### Which share of Ca replaced by Sr gives Ca3AsBr3 (Pm-3m) the right lattice parameter a

We want to find the share of Ca replaced by Sr at which Ca3AsBr3 (Pm-3m) has a lattice parameter a of 6.2368 Å, give or take 0.0200 Å. To get there, we run PET-OMat-S in UPET 0.3.1. Keep in mind that the choices are 0, 33.3, 66.7 and 100 %. We can't do a run at any other setting.

We start at 33.3 % and get 6.0846 Å. The value is below the target, but one run doesn't tell us which way to move. At 0 % we get 5.9640 Å. A linear estimate based on the last two runs says about 75 %. The nearest setting we have is 66.7 %, giving 6.1962 Å. That moved us toward the target but not all the way, so we push on to 100 %. It gives 6.2943 Å. At this point there's nothing left to try: 66.7 % and 100 % are neighbours, 6.2368 Å lies between their results, and both are outside the tolerance. The nearer one is 66.7 %, giving 6.1962 Å. A linear estimate places the target at about 80 %.